**The biaxial strain in the (001) plane at which TiIr2RuO8 (Pmmm) reaches the density I was after**

Using PBE in the unnamed code, I looked for the biaxial strain in the (001) plane at which the density of TiIr2RuO8 (Pmmm) equals 8.222 g/cm³ to within 0.020 g/cm³. Only the following settings could be computed: -1, 0, +1 and +2 %.

I began with +1 %, which gives 8.347 g/cm³.

So far the value was too high. It is well established that stretching a crystal usually lowers its density, so the next setting to try was +2 %, and it gave 8.223 g/cm³. This falls within the tolerance, and I stopped there.